# Which of the crystals that contain sulfur has the band gap I was after

The question is which of 11 crystals that contain sulfur has a band gap of 0.91 eV, within 0.05 eV. I calculated the band gap one candidate at a time with G0W0@PBE in VASP. The structures were relaxed beforehand with r2SCAN+D3(BJ), not with the method used for these values. The mean atomic mass is already known for every candidate, as listed below.

| candidate | mean atomic mass (u) |
|---|---|
| Al2SeS (P-3m1) | 41.2 |
| BiSbS4 (Cm) | 76.5 |
| BiSbS3 (R3m) | 85.4 |
| Al4TeSeS2 (P3m1) | 47.3 |
| W2Se3S (R3m) | 106.1 |
| ZrHfSe2S2 (P3m1) | 82.0 |
| HfSnS4 (P3m1) | 70.9 |
| SnS2 (Ibam) | 60.9 |
| W3MoTe2Se3S3 (Pm) | 103.0 |
| WMoSeS3 (Cm) | 75.8 |
| Ga2In2Se3S (P3m1) | 79.8 |

For crystals that contain sulfur, earlier results show that those with a higher mean atomic mass mostly have a smaller band gap, so I used that to guide the choice.

For HfSnS4, my first candidate, the band gap is 2.02 eV.

Since the value is too high, the next choice is W3MoTe2Se3S3, whose mean atomic mass is higher at 103.0 u. The result is 0.90 eV.

So this crystal is the answer, after two runs.